Looking through crystals of space group R-3m that contain nitrogen for the elastic constant C44 we are after

We have 13 crystals of space group R-3m that contain nitrogen. We want one with an elastic constant C44 of 139 GPa, give or take 4 GPa. Each candidate is calculated separately with PET-MAD-S 1.6 in UPET.

The table below lists the formation energy for each candidate. These values come from earlier calculations.

```
candidate	formation energy (eV/atom)
YGaN2	-1.01
Nb5C2N3	-0.99
ScAlN2	-1.80
Zr2Hf3N5	-1.94
Ge3Sn3N8	0.04
ScZrN2	-2.14
Ta2Nb3N5	-1.08
LaY4N5	-1.91
Sc3In2N5	-1.31
YIn4N5	-0.37
ZnGeN2	0.08
ZrNb3N4	-1.33
Zr2HfTi2N5	-1.94
```

We can lean on earlier results for crystals of space group R-3m that contain nitrogen. In those, the elastic constant C44 is mostly lower where the formation energy is higher. So we pick candidates with that in mind. Take YIn4N5 first. It gives 87 GPa. That is too low. So we want a crystal whose formation energy is lower. We take ZrNb3N4, with a formation energy of −1.33 eV/atom. It gives 159 GPa. The last two results define a straight line. That line reaches the target near a formation energy of −1.06 eV/atom. So we take Ta2Nb3N5, at −1.08 eV/atom, and get 153 GPa. That is too high. So we want a crystal whose formation energy is higher. We take Nb5C2N3, with a formation energy of −0.99 eV/atom. It gives 137 GPa. This is close enough to 139 GPa. So this crystal is the one we wanted.